Finding a target formation energy among crystals that contain lead

Among 13 crystals that contain lead, we want one whose formation energy is -1.37 eV/atom, within 0.10 eV/atom. The formation energy comes from PBE calculations in SIESTA 5.4.2, one crystal at a time. The table below shows the volume per atom for each candidate. These values come from earlier calculations.

```
candidate      structure  volume per atom (Å³)
ZrSn2Pb3O9            Cm                 14.82
Si8GeSn2Pb            Cm                 24.94
SnPbBi2O6            R-3                 17.36
Cs2CdPbBr6        P4/mmm                 39.18
TiSnPb2O6           I4/m                 13.35
SrTi2PbO6          Fm-3m                 12.41
SrZr2PbO6         P4/mmm                 14.64
Si6GePb3             R3m                 27.12
Lu3PbS4            Pm-3m                 21.55
ZnCuPb2O4         P4/mmm                 16.52
MgCuPb2O4         P4/mmm                 16.86
ZrAl2PbO6          P-3m1                 12.73
Sr4TiNb2PbO12     P4/mmm                 14.47
```

This rule holds for crystals that contain lead in earlier results: if the volume per atom is larger, the formation energy is mostly higher too. It guides the search.

1. The search begins with SrTi2PbO6, which gives -2.84 eV/atom.
2. This falls short. We try Lu3PbS4, with a larger volume per atom of 21.55 Å³. It gives -1.40 eV/atom.

The search ends here, after two runs. This is the crystal we looked for.